## Finding the biaxial strain in the (0001) plane that gives BaTiO3 (R3m) a chosen electronic permittivity

Using PBE in VASP, we look for the biaxial strain in the (0001) plane at which BaTiO3 (R3m) reaches an electronic permittivity of 5.846, allowing a deviation of 0.030. It is worth keeping in mind that the runs are limited to a fixed set of settings, namely -3, -1.5, 0, +1.5 and +3 %.

Our first run is at +3 %. It gives 5.199. Since the first run, made at the end of the range, gave a value that was too low, every setting that could raise it lies on the same side. We take +1.5 % next and find 5.354. From a straight line through the two latest points, the target should lie near -3.3 %. The closest setting available, -3 %, yields 5.838. With this value inside the tolerance, the search is complete after three runs.

The following table summarises the runs made, keeping the order in which they were done.

\begin{tabular}{lr}
\hline
strain (\%) & electronic relative permittivity \\
\hline
3 & 5.199 \\
1.5 & 5.354 \\
-3 & 5.838 \\
\hline
\end{tabular}